Determination of the share of Ge replaced by Pb that sets the volume per atom of Ge3SnTeSe3 (Pm)

Calculations with rVV10 in the unnamed plane-wave code determine which share of Ge replaced by Pb brings the volume per atom of Ge3SnTeSe3 (Pm) to 27.26 Å³, within 0.20 Å³. Runs are possible only at the following settings: 0, 16.7, 50, 83.3 and 100 %.

The first run, at 50 %, gives 29.44 Å³. Too high. A second run at 0 % is needed to see which way the value moves. It gives 27.14 Å³. The value is within the tolerance. The search ends. Interpolation between the runs places an exact value of 27.26 Å³ at about 2.6 %.